Search over strain along [010] under uniaxial stress for TaNbSe3 (P2_1/m). Goal: transverse strain = 0.3 % within 0.1 %. Runs: PBE, VASP. Runs are available only at -3, -1.5, +1.5 and +3 %.

Run 1, at -3 %: 0.7 %.

Value so far is too high. Since a crystal that is stretched in one direction usually shrinks across it, the next setting is -1.5 %, which gives 0.4 %.

The result is close enough to 0.3 %. Search ends.